The aim here is to find the biaxial strain in the (111) plane at which CaTe (rock salt) has a band gap of 2.661 eV, within 0.020 eV. The band gap was calculated with G0W0@PBE in VASP. Before these calculations, the structures were relaxed with a different method, PBEsol. Only the settings -3, -2, -1 and 0 % are accessible in these calculations.

We started at 0 %, which gives 2.750 eV. Because the first run was made at an extreme setting and its value came out too high, the search can move in one direction only. With -2 %, the result is 2.556 eV. Fitting a straight line to the last two points gives an estimate of about -0.9 %. The next run is at the nearest available setting, -1 %, and gives 2.658 eV. The result falls within the tolerance, which completes the search after three runs.